A target density of states near the Fermi level among crystals that contain iron

Which of 9 crystals that contain iron has a density of states near the Fermi level of 0.919 states/eV per atom, within 0.020 states/eV per atom, is settled here by calculating the candidates one after another with PBEsol in VASP. The table below lists the mean nearest-neighbour distance of each candidate, taken from earlier calculations.

```
candidate,mean nearest-neighbour distance (Å)
LaFe2SbO6 (R32),2.02
MnFe2NiB4 (Pm),1.95
MnFe4Co3 (Pm),2.41
FeOs2Sn (Heusler),2.68
CaFe2AsP (I4mm),2.37
InFe2O4 (R-3m),2.00
FeCo2Pt (Pmmm),2.47
FeCuSbAs (P3m1),2.43
FeCoPd (P3m1),2.48
```

Within crystals that contain iron, earlier results show that the density of states near the Fermi level is mostly higher where the mean nearest-neighbour distance is larger. This tendency guides the selection.

Starting with LaFe2SbO6, the calculation gives 0.563 states/eV per atom. The result is too low, so the next candidate should have a larger mean nearest-neighbour distance: CaFe2AsP, at 2.37 Å, which gives 0.450 states/eV per atom. Contrary to expectation, the value for CaFe2AsP moves away from the target. Clearly mean nearest-neighbour distance is not the only factor, and the search continues. To bring the value up, the next candidate is FeOs2Sn, whose mean nearest-neighbour distance is larger at 2.68 Å. The result is 0.909 states/eV per atom. Here the tolerance is met, and this crystal is the one that was looked for.